At what strain along [111] under uniaxial stress does the volume per atom of BeSe (zinc blende) reach 16.509 Å³, within 0.020 Å³? This is determined by calculations with PET-OMAD-S+D3(BJ) in UPET 0.3.1. Calculations are possible at -1.5, -0.75, 0, +0.75 and +1.5 % and at no other settings.

The first run, at 0 %, gives 16.347 Å³. The value obtained is too low. Physically, stretching a crystal usually gives it more volume. The search accordingly proceeds to +1.5 %, with a result of 16.508 Å³. The target is 16.509 Å³, and this result falls within the tolerance. The search ends after two runs.